I am searching for the biaxial strain in the (111) plane that brings the in-plane stress of PbSe (rock salt) to −0.85 GPa, within 0.08 GPa. Each run is an LDA calculation in GPAW 26.7.0. I can only run the calculations at -1, -0.5, +0.5 and +1 %.

First setting tried: +0.5 %. Result: 0.38 GPa. Result is too high. From physics, more stretching needs more tensile stress. Next I ran −0.5 %, and it gave −0.39 GPa. The last two runs, joined by a straight line, point to about −1.10 %. The closest I can take is −1 %, which gives −0.80 GPa. That matches −0.85 GPa within tolerance. Done.

For the record, these are all the runs in the order they were made.

| strain (%) | in-plane stress (GPa) |
|---|---|
| 0.5 | 0.38 |
| −0.5 | −0.39 |
| −1 | −0.80 |